Searching for a wanted mean nearest-neighbour distance across crystals that contain titanium

We have 11 crystals that contain titanium, and we want to find one with a mean nearest-neighbour distance of 2.79 Å, within 0.03 Å. The mean nearest-neighbour distance is calculated with PBE in GPAW 26.7.0, one candidate at a time. The following table gives the mean atomic mass of each candidate. These values are known before the search begins.

| candidate | mean atomic mass (u) |
|---|---|
| TiPtSi (F222) | 90.34 |
| TiGe2O6 (C2) | 32.12 |
| TiTaW2 (P4/mmm) | 149.12 |
| Ti6AlBSb (P-6) | 49.64 |
| TiNiCu (I4mm) | 56.70 |
| TiGeO4 (I4_1md) | 30.75 |
| TiSi2 (Cmcm) | 34.68 |
| TiAl2Mo (I4/mmm) | 49.45 |
| Mg2Ti3O8 (C2/m) | 24.63 |
| Ti3SiB2 (P6_3/mmc) | 32.22 |
| TiO (rock salt) | 31.93 |

Let us use what is already known about crystals that contain titanium. For these crystals, earlier results show that a higher mean atomic mass mostly comes with a larger mean nearest-neighbour distance, and this helps us decide which candidate to try.

1. We begin the search with Ti3SiB2. The result is 2.30 Å.
2. Too low, so next comes TiPtSi with a higher mean atomic mass of 90.34 u, giving 2.61 Å.
3. Too low. So the next pick has a higher mean atomic mass. TiTaW2, with 149.12 u, gives 2.78 Å.

This falls within the tolerance, so the search is complete after three runs, and this crystal is our answer.